Which of 10 films that contain gallium has an electron affinity of 4.28 eV, within 0.03 eV? The electron affinity is calculated for one candidate at a time with PBEsol in CP2K. The table below lists the band gap of each candidate, taken from previous calculations.

| candidate | crystal structure | film | band gap (eV) |
|---|---|---|---|
| Al2GaIn2P5(11-20) | R3m | 4.0 Å | 1.963 |
| GaN(110) | zinc blende | 8.0 Å | 1.483 |
| NaGaTe2(101) | I4/mcm | 15.5 Å | 0.593 |
| Ga5InAs6(10-10) | P31m | 18.2 Å | 0.716 |
| Al2GaInN4(100) | I-4 | 6.8 Å | 0.169 |
| Ga2In2SbAs3(010) | Cm | 4.2 Å | 1.324 |
| Sc2GaN3(10-10) | – | 8 Å, Sc at the surface | 0.780 |
| GaAs(110) | – | 10 Å, As at the surface | 0.647 |
| ScGaN2(010) | Pmc2_1 | 5.9 Å | 1.648 |
| NaLiGa2Te4(100) | I-4 | 10.1 Å | 1.492 |

Among films that contain gallium, a larger band gap has in earlier results mostly gone together with a smaller electron affinity. The search makes use of this tendency.

The search starts with Al2GaInN4(100), and the result is 4.61 eV.

Since the value exceeds the target, the next candidate has a larger band gap. This is NaGaTe2(101) (0.593 eV), which yields 4.27 eV.

This candidate satisfies the target within the tolerance, which completes the search after two runs.